Selecting one of the crystals of three elements by its minimum direct gap

Which of 14 crystals of three elements has a minimum direct gap of 4.380 eV, within 0.200 eV? The minimum direct gap is calculated for one candidate at a time with PBE in VASP. The following values of formation energy come from earlier calculations on the candidates.

\begin{tabular}{lr}
\hline
candidate & formation energy (eV/atom) \\
\hline
Sc2CdS4 (I-4) & -1.335 \\
Zn7CdTe8 (R3m) & -0.454 \\
Cd2TeSe (R3m) & -0.524 \\
Cd4Te3Se (P3m1) & -0.485 \\
Y2Si2O7 (C2/m) & -3.255 \\
LiBiI4 (Imma) & -0.839 \\
AlAsO4 (P3\_221) & -1.984 \\
Si5Ge6Sn (C2) & 0.055 \\
Cu2P2O7 (C2/m) & -1.594 \\
MgSnO3 (I4/mcm) & -1.736 \\
GaPO4 (C222\_1) & -2.128 \\
LiAuO2 (C2/c) & -0.910 \\
Zn5Se3S2 (I-4m2) & -0.736 \\
ZrSi3O8 (R3m) & -2.863 \\
\hline
\end{tabular}

The choice of candidates is guided by a trend seen in earlier results for crystals of three elements: where the formation energy is higher, the minimum direct gap is mostly smaller.

Candidate 1 is Y2Si2O7, giving 4.870 eV.

The value is too high, so the search turns to a higher formation energy: ZrSi3O8, at -2.863 eV/atom, gives 4.516 eV.

The deviation is within the tolerance. The crystal sought has therefore been found after two runs.